We calculate the maximum zone-centre phonon frequency without LO shift of 12 crystals of space group P2/m that contain silver one by one with PET-OMat-S in UPET until one reaches 289.93 cm⁻¹ within 5.00 cm⁻¹.

The mean atomic mass of each candidate is already known and appears in the following table.

| candidate | mean atomic mass (u) |
|---|---|
| CrAgSnS4 | 58.1 |
| Co2AgPd | 83.0 |
| AgW3 | 164.8 |
| Fe3Ag4Pd3Pt2 | 109.0 |
| Co2CuAg | 72.3 |
| AlCu2Ag | 65.5 |
| CoCu2Ag | 73.5 |
| TiTaAg2 | 111.1 |
| In6CoCu2Ag3 | 99.9 |
| Al3CuAg | 50.5 |
| LiFe2AgO4 | 36.3 |
| InAgAu2Sn4 | 136.4 |

Earlier results for crystals of space group P2/m that contain silver show that those with a higher mean atomic mass mostly have a lower maximum zone-centre phonon frequency without LO shift. This guides the choice of candidates.

1. We calculate LiFe2AgO4 first and obtain 638.15 cm⁻¹.
2. We continue with InAgAu2Sn4, whose mean atomic mass is higher at 136.4 u, because the last result is too high. This yields 159.36 cm⁻¹.
3. The last two results, joined by a straight line, point to a mean atomic mass of about 109.1 u. Among the candidates left, Fe3Ag4Pd3Pt2 with 109.0 u is nearest, and its result is 204.01 cm⁻¹.
4. Drawing a straight line through the two latest results, we expect the target at a mean atomic mass of about 56.3 u. We take CrAgSnS4, at 58.1 u the closest left, and obtain 321.36 cm⁻¹.
5. From a linear estimate through the last two results, the target lies at a mean atomic mass of about 71.7 u. The closest remaining crystal, Co2CuAg (72.3 u), gives 271.01 cm⁻¹.
6. A straight line through the last two results puts the target at a mean atomic mass of about 67.0 u. Of the remaining candidates, AlCu2Ag comes closest, with 65.5 u, and gives 288.57 cm⁻¹.

This crystal meets the target of 289.93 cm⁻¹, and the search stops.